Target: a substitution energy of 2.51 eV, within 0.06 eV. Candidates: 11 copper-doped crystals. Each is calculated in turn with r2SCAN, using VASP 6.6.1. Each candidate's distance to the site's neighbours, as found in earlier calculations, is given in the table.

| candidate | crystal structure | defect | mean distance to neighbours (Å) |
|---|---|---|---|
| ZnCdSiGeO6 | R3 | Cu-doped, cell of 40 atoms | 2.21 |
| Zr2Ir | I4/mcm | Cu-doped, cell of 24 atoms | 2.81 |
| SrZn2P2 | P-3m1 | Cu-doped, cell of 30 atoms | 2.43 |
| ZnGeO3 | R3c | Cu-doped, cell of 40 atoms | 2.01 |
| ZnF2 | rutile | Cu-doped, cell of 24 atoms | 2.04 |
| Zn2CdS3 | P3m1 | Cu-doped, cell of 24 atoms | 2.28 |
| Mg2Zn4Se3S3 | P3m1 | Cu-doped, cell of 36 atoms | 2.36 |
| RuReB4 | P-6m2 | Cu-doped, cell of 24 atoms | 2.22 |
| Zn3CdO4 | Pm | Cu-doped, cell of 32 atoms | 2.00 |
| AlCo | CsCl type | Cu-doped, cell of 32 atoms | 2.48 |
| Y2NiPdBi2 | R3m | Cu-doped, cell of 24 atoms | 2.87 |

For copper-doped crystals, a larger distance to the site's neighbours has mostly gone with a lower substitution energy in earlier results, and the choice follows this.

Starting with Cu-doped Zn2CdS3, the calculation gives 1.21 eV. The result is below the target. A smaller distance to the site's neighbours is needed, so Cu-doped Zn3CdO4 (2.00 Å) comes next and gives 2.48 eV. This is the crystal sought, and the search stops here after two runs.